The aim here is to find the biaxial strain in the (001) plane at which the minimum direct gap of Si3Ge3N8 (Pm) reaches 3.00 eV, within 0.01 eV. The calculations use PBE in VASP. Calculations were possible only at -1.6, -0.8, 0, +0.8 and +1.6 %.

The first run, at 0 %, gives 3.17 eV. The value is above the target. With only one run we cannot tell which direction helps, so we try +0.8 % as well, which gives 3.09 eV. Drawing a straight line through the last two results, we expect the target at about +1.70 %. The nearest setting we can use is +1.6 %. It gives 3.00 eV. That is close enough to the target of 3.00 eV, and the search stops after three runs.